This entry searches 10 crystals that contain lead for one whose effective hole mass is 0.61 mₑ to within 0.02 mₑ. Candidates are calculated one after another with AM05, using VASP. The geometries are taken from an earlier relaxation carried out with PBEsol.

The following table gives, for each candidate, the minimum direct gap obtained in earlier calculations.

| candidate | structure | minimum direct gap (eV) |
|---|---|---|
| MgPb2Se2S | Cmc2_1 | 1.1 |
| TlPbI2Br | P4/mmm | 1.1 |
| ZrTi2Pb3O9 | Cmmm | 2.1 |
| TiSnPb2O6 | R3m | 2.7 |
| TiSnPb2O6 | P4mm | 2.3 |
| CdPb2Te3 | C2 | 1.0 |
| TlPbI2Br | P2_1/m | 1.8 |
| CdPbSe2 | Cm | 1.3 |
| Si4PbC5 | I-4 | 2.3 |
| Ti2SnPb3O9 | Cmmm | 2.4 |

Earlier results for crystals that contain lead point to a tendency for the effective hole mass to be larger when the minimum direct gap is larger, and the search makes use of this.

Starting with TiSnPb2O6 (R3m), the calculation gives 0.75 mₑ. That is too high, so a crystal with a smaller minimum direct gap is chosen next: TiSnPb2O6 (P4mm), whose minimum direct gap is 2.3 eV. It gives 0.60 mₑ. The value is close enough to the target of 0.61 mₑ, so the search ends with this crystal.